Calculations with PBE, run in SIESTA, are used to find the pressure at which Co2NiSi6 (Immm) has a volume per atom of 12.7 Å³ to within 0.1 Å³. The choice of setting is confined to 0, 5, 10, 15 and 20 GPa.

A first run at 0 GPa yields 13.1 Å³. With the result too high and given that pressure lowers the volume per atom, the search moves to 10 GPa: 12.4 Å³. By a linear estimate the target lies at about 5.7 GPa. The nearest setting is 5 GPa, and it returns 12.7 Å³. This is within the tolerance, so the search ends.